The task is to find the thickness of a film with (001) faces that brings the band gap of Li4PH (I4_1/a) to 1.317 eV, within 0.008 eV. Each run is a calculation with WC in Quantum ESPRESSO. The geometries were not relaxed with the same method. They had been relaxed with r2SCAN in advance. Runs are possible at 6, 9, 12.1 and 15.1 Å, and at no other setting.

The search starts at 6 Å, which gives 1.549 eV.

The value from the first run is too high. That run used the outermost setting, so nothing lies further in that direction. We therefore turn to 12.1 Å, and obtain 1.317 eV.

This lies within the tolerance of the target, so the search ends.